Calculations with r2SCAN in VASP are used to find the biaxial strain in the (0001) plane at which HgPt2Te3 (P-3m1) has a mean nearest-neighbour distance of 2.6656 Å. A deviation of up to 0.0008 Å is accepted. A run can be set up at -3, -2, -1 and 0 %, but not at any other setting.

The first setting is 0 %, and it gives 2.6814 Å. The current result is too high, and stretching a crystal usually moves its atoms apart. The search therefore continues with -1 %, which gives 2.6758 Å.

A straight line through the last two runs reaches the target at about -2.8 %. The nearest available setting is -3 %, which gives 2.6658 Å. This is within the tolerance. The search is complete.